The aim was to find the biaxial strain in the (10-10) plane at which the volume per atom of Mo2C (CdI2 type) reached 12.38 Å³, within 0.02 Å³. This was answered with PET-OMAD-S calculations in UPET 0.3.1. No runs were possible between or beyond the listed settings, which were -1.5, -0.75, 0, +0.75 and +1.5 %.

A first run at 0 % gave 12.26 Å³. Because stretching a crystal usually gives it more volume and the value so far was too low, the setting +0.75 % was tried next. It gave 12.37 Å³. This was close enough to 12.38 Å³, and the search was closed after two runs.